Among 16 films that contain indium, a crystal with an ionisation energy of 5.0 eV, within 0.1 eV, was sought. Candidates were calculated one after another with PW91 in GPAW 26.7.0. Structural relaxation had been carried out earlier with a different method, PBE. Before the search, the band gap of each candidate was known from earlier calculations. The values were these.

```
candidate            crystal structure                     film  band gap (eV)
AlGaInAs3(010)                       –  10 Å, As at the surface            0.8
InBi(110)                            –  10 Å, Bi at the surface            0.2
InN(11-20)                    wurtzite                    5.4 Å            0.4
In2BiAs(110)                         –  10 Å, As at the surface            0.2
In2AsP(11-20)                      R3m                    4.3 Å            1.7
InSb(110)                  zinc blende                   18.8 Å            0.3
NbInO4(001)                       P2/c                   10.4 Å            2.4
In2SbP(110)                          –   8 Å, Sb at the surface            0.6
GaIn2As2P(100)                    Imm2                    6.3 Å            0.5
InP(110)                             –    8 Å, P at the surface            1.2
AlIn2AsP2(11-20)                  P3m1                    8.3 Å            1.4
Al5Ga5In5As9P6(010)                  –   10 Å, P at the surface            0.8
Ga5InAs3P3(10-10)                 P31m                    6.0 Å            1.0
InCuO2(11-20)                     R-3m                   10.1 Å            0.2
GaInSb2(11-20)                     R3m                   11.4 Å            0.5
Al4InN5(10-10)                       –  14 Å, In at the surface            0.7
```

Since earlier results for films that contain indium had mostly paired a larger band gap with a higher ionisation energy, this relation was used to pick the next candidate. The search started with InCuO2(11-20), for which the result was 4.7 eV. This was too low, so a crystal with a larger band gap came next: GaIn2As2P(100), with 0.5 eV. It gave 5.0 eV. This crystal was the one sought, and no further candidates were examined.